**Determination of the pressure that sets the lattice parameter a of ScGaN2 (P4/mmm)**

This search looks for the pressure that gives ScGaN2 (P4/mmm) a lattice parameter a of 3.107 Å, allowing 0.003 Å. All runs are done in CP2K 2026.2 with PBE. Only the settings 0, 3, 6 and 12 GPa are accessible to the calculations.

Starting point: 12 GPa, with a result of 3.065 Å. The current value is too low. Since pressure usually shortens the lattice parameters, the next run moves to 6 GPa, which gives 3.092 Å. Fitting a straight line to the last two results puts the target near 2.7 GPa. The run is made at 3 GPa, the nearest available setting, and gives 3.106 Å. The value is within the tolerance. The search ends.